Finding the wanted elastic constant C12 among crystals of space group R-3m that contain silicon

Using PBEsol in VASP, we calculate the elastic constant C12 of 13 crystals of space group R-3m that contain silicon one at a time until one lies within 4.0 GPa of 85.7 GPa.

Earlier calculations give the mean nearest-neighbour distance for every candidate. These values are collected in the following table.

| candidate | mean nearest-neighbour distance (Å) |
|---|---|
| HfNbSi2 | 2.58 |
| ZrSi5N8 | 1.84 |
| Zr3Si3N8 | 1.97 |
| Si3Ge | 2.37 |
| MgAl3Si8 | 2.50 |
| TiSiN2 | 1.97 |
| NiRuSi4 | 2.35 |
| SiGe | 2.37 |
| SiC | 1.75 |
| ZnSiN2 | 1.99 |
| HfSi5N8 | 1.84 |
| TaNiSi4 | 2.35 |
| Si5PbN8 | 1.86 |

Among crystals of space group R-3m that contain silicon, a larger mean nearest-neighbour distance has mostly gone with a lower elastic constant C12 in earlier results. The search uses this to choose candidates. For TaNiSi4, the first candidate, the calculation gives 128.5 GPa. We need a lower value and therefore a larger mean nearest-neighbour distance. The next candidate, HfNbSi2 (2.58 Å), yields 83.2 GPa. With this result the target of 85.7 GPa is met, and the search among the crystals is complete.